What biaxial strain in the (001) plane gives Sc2TaVO8 (I-4) a minimum direct gap of 4.91 eV, within 0.01 eV? PBE0+D3(BJ)-ATM calculations in the unnamed plane-wave code provide the answer. These calculations use structures previously relaxed with r2SCAN. Calculations are available only at -1.5, 0, +1.5 and +3 %.

The first result, at 0 %, is 4.86 eV. This is too low, and one run does not show which way to go, so a second run follows at +1.5 %. It gives 4.80 eV. A linear estimate from the last two runs puts the target near -1.2 %. The closest available setting is -1.5 %, which gives 4.91 eV. The result is within the tolerance, and no further run is needed.